Which of 10 films that contain germanium has an ionisation energy of 4.08 eV, within 0.10 eV? The ionisation energy is calculated with PBE in Quantum ESPRESSO, one candidate at a time.

Earlier calculations give the mean nearest-neighbour distance for each candidate, as listed below.

| candidate | crystal structure | film | mean nearest-neighbour distance (Å) |
|---|---|---|---|
| GeSnO4(001) | P2_1/c | 5.1 Å | 1.8644 |
| HfGeO4(100) | Cmmm | 9.8 Å | 1.9223 |
| BeGeAsP(11-20) | R3m | 3.8 Å | 2.1959 |
| Ge2TeS(010) | Cm | 6.1 Å | 2.5081 |
| Mg2TiGeO6(0001) | – | 9 Å, Ge at the surface | 1.8435 |
| CdGeN2(11-20) | R3m | 10.0 Å | 1.9258 |
| GeO2(100) | Pbcn | 6.6 Å | 1.8417 |
| SrCdGeTe4(100) | P-42m | 12.6 Å | 2.7842 |
| ZnGeO3(11-20) | R3c | 5.1 Å | 1.8651 |
| GeSn2Pb3(11-20) | P3m1 | 7.1 Å | 2.9103 |

Guiding the choice here is a trend from earlier results for films that contain germanium, in which a larger mean nearest-neighbour distance mostly comes with a lower ionisation energy. The first candidate is HfGeO4(100), with an ionisation energy of 7.66 eV. Since the result is too high, GeSn2Pb3(11-20) is chosen for its larger mean nearest-neighbour distance (2.9103 Å). It gives 4.12 eV. With the target of 4.08 eV met within the tolerance, this crystal is the one that was looked for.